At which pressure does the lattice parameter a of LiTa2AgS6 (Cmmm) reach 9.06 Å, within 0.01 Å? I answer this question with calculations using r2SCAN in VASP. Calculations are available only at the following settings: 0, 1.5, 3, 4.5 and 6 GPa.

I started the search at 0 GPa, where the value comes out as 9.19 Å. The search has so far produced a value that is too high. As pressure usually shortens the lattice parameters, the setting to try next is 3 GPa. Its result is 9.06 Å. With this result inside the tolerance, no further runs are needed. The search took two runs.